### Looking among crystals of three elements for one with a given minimum direct gap

Out of 9 crystals of three elements, which one has a minimum direct gap of 3.622 eV within 0.100 eV? Candidates are calculated one at a time with revTPSS in VASP to answer this. These calculations start from structures that had already been relaxed with PBEsol. The mean atomic mass, known beforehand for all candidates, is given in the table below.

\begin{tabular}{lr}
\hline
candidate & mean atomic mass (u) \\
\hline
LaAlO3 (cubic perovskite) & 43 \\
In4SbP3 (I-42m) & 84 \\
HfSi3O8 (C2/m) & 33 \\
Ag6HgCl8 (Fm-3m) & 75 \\
KSbF6 (P4\_2/mcm) & 34 \\
CsCu2I3 (Cmcm) & 107 \\
InAgO2 (R-3m) & 64 \\
Ga2InN3 (Cmc2\_1) & 49 \\
Na3AlP2 (Ibam) & 26 \\
\hline
\end{tabular}

For crystals of three elements, earlier results show that the minimum direct gap is mostly smaller where the mean atomic mass is higher, so the search follows that trend.

The search begins with KSbF6, for which the minimum direct gap is 5.429 eV.

The result is too high, so a crystal whose mean atomic mass is higher comes next. That is InAgO2 (64 u), which gives 1.086 eV.

As the result lies below the target, the search continues with LaAlO3, where the mean atomic mass is lower at 43 u, and obtains 3.572 eV.

This is the crystal we were looking for, so the search stops here.